Search over strain along [11-20] under uniaxial stress for a target mean nearest-neighbour distance of Zr3O (R32)

At which strain along [11-20] under uniaxial stress does the mean nearest-neighbour distance of Zr3O (R32) reach 2.2222 Å, within 0.0010 Å? LDA calculations in Quantum ESPRESSO 7.5 answer this. Calculations are available only at -3, -2, -1 and 0 %.

The first run, at 0 %, gives 2.2284 Å. The value so far is too high. Since stretching a crystal usually moves its atoms apart, the next run uses -2 %, which gives 2.2158 Å. By linear estimate from the last two runs, the target lies near -1.0 %. The run at -1 %, the closest setting available, gives 2.2228 Å. This satisfies the tolerance. No more settings are tried.